## Searching crystals with the antifluorite structure for a chosen density

This part looks for a crystal among 10 crystals with the antifluorite structure whose density is 1.80 g/cm³, with a tolerance of 0.40 g/cm³. Candidates are calculated one after the other with PW91, using VASP 6.6.1. The following table gives the mean atomic mass of all candidates, which is known beforehand.

| candidate | mean atomic mass (u) |
|---|---|
| Na2Te | 58 |
| Ag2Pt | 137 |
| Ga2Pt | 112 |
| Cu2Pt | 107 |
| Li2Se | 31 |
| Na2S | 26 |
| Mg2Si | 26 |
| Si2Sn | 58 |
| Al2Pt | 83 |
| In2Pt | 142 |

For crystals with the antifluorite structure, previous calculations suggest that a higher mean atomic mass usually goes together with a higher density. The search made use of this trend. The first calculation is for Li2Se and gives 2.83 g/cm³. Since the result is above the target, a crystal with a lower mean atomic mass is chosen next. This is Na2S, whose mean atomic mass is 26 u, and it gives 1.84 g/cm³. The result is within the tolerance, which means this crystal is the answer, found after two runs.